How to set the biaxial strain in the (001) plane so that Rb2Se (antifluorite) reaches a chosen minimum direct gap

We want the biaxial strain in the (001) plane at which Rb2Se (antifluorite) has a minimum direct gap of 2.14 eV, give or take 0.01 eV. The runs below use PBEsol in Quantum ESPRESSO 7.5. For this one, runs can be done at -0.75, 0, +0.75 and +1.5 % and nowhere in between.

The run at +1.5 % is the starting point, and it yields 2.11 eV. Since the opening run sat at an extreme of the available settings and fell short, there is only one direction left to go. The next choice is therefore +0.75 %, which gives 2.14 eV. That is within the tolerance, so the search stops here.